Which biaxial strain in the (10-10) plane gives CuCSN (R3m) a volume per atom of 16.778 Å³, within 0.020 Å³? Runs with WC in SIESTA are used to find it. Runs are available only at -3, -2, -1 and 0 %.

At -1 %, the first run gives 16.884 Å³. So far the result is too high. Because stretching a crystal usually gives it more volume, the search moved to -3 %. That run gave 16.675 Å³. A straight line through the last two results meets the target near -2.0 %. The run at -2 % gives 16.780 Å³. No further runs are needed. The tolerance is met.